**Crystals that contain nitrogen: locating a crystal with a chosen effective hole mass**

This search covers 14 crystals that contain nitrogen. We seek an effective hole mass of 0.404 mₑ within 0.020 mₑ. Each candidate is calculated in turn with r2SCAN in VASP.

Earlier calculations provide the following values of band gap.

```
candidate	band gap (eV)
YSc4Al4GaN10 (C2)	1.43
YScN2 (C2/m)	0.47
Sc4GaN5 (I4/m)	0.96
Hf5SiN8 (F-43m)	1.48
YSc2InN4 (P4/mmm)	0.71
BaTaNO2 (P4/mmm)	0.71
ScAl4InN6 (C2/m)	2.93
YSc4AlN6 (P2/m)	0.56
YScIn2N4 (R3m)	1.52
Y2AlGa3N6 (Cm)	2.07
BeGeN2 (I-42d)	3.79
Al5BN6 (P3m1)	4.69
Sc3AlGaN5 (Cm)	1.22
Sc3Al2InN6 (Pmm2)	1.42
```

Among crystals that contain nitrogen, those with a larger band gap mostly have a larger effective hole mass, according to earlier results. The search uses this trend. For ScAl4InN6, the first candidate, the effective hole mass is 0.491 mₑ. This is too high, so a crystal with a smaller band gap is next: Y2AlGa3N6, with 2.07 eV. It gives 1.257 mₑ. Y2AlGa3N6 breaks the rule of thumb. Its result lies further from the target. Other factors besides band gap matter. The search continues. Since the value is too high, we try YScN2. Its band gap of 0.47 eV is smaller. The result is 0.373 mₑ. A linear estimate from the last two results points to a band gap near 0.53 eV. The closest remaining candidate is YSc4AlN6 (0.56 eV). Its result is 0.369 mₑ. The result for YSc4AlN6 moved away from the target, against the rule of thumb. So band gap is not all that counts. The search goes on. Since the value is too low, we try YSc2InN4. Its band gap of 0.71 eV is larger. The result is 0.392 mₑ. This crystal is the one sought, and the search stops.